# Finding the biaxial strain in the (001) plane that gives ZrN (rock salt) a target volume per atom

I look for the biaxial strain in the (001) plane at which the volume per atom of ZrN (rock salt) comes to 12.366 Å³, within 0.060 Å³, using PBE in SIESTA 5.4.2. Runs were possible only at -3, -1.5, 0, +1.5 and +3 %, so the answer is limited to these settings.

I start at +1.5 %, which gives 12.500 Å³. So far the result is too high, and stretching a crystal usually gives it more volume. I therefore tried −1.5 % next and got 11.910 Å³. I next take 0 %, between −1.5 % and +1.5 %, since the target lies between their results. This gives 12.201 Å³. None of the available settings gives a result within the tolerance. The target of 12.366 Å³ sits between the values for 0 % and +1.5 %, which are neighbours. Of the two, +1.5 % is closer, at 12.500 Å³. Drawing a straight line between them, I estimate the target at about +0.8 %.